The task is to find the pressure at which Lu4PdGe8 (Pmm2) has a volume per atom of 18.5 Å³, within 0.1 Å³. The calculations use PBEsol in VASP. The available settings are limited to 0, 2.5, 5 and 10 GPa.

The search starts at 0 GPa. The result is 19.1 Å³. So far the value is too high. It is known that pressure lowers the volume per atom. This points to 2.5 GPa as the next setting. The result is 18.6 Å³. This meets the target of 18.5 Å³. The search took two runs.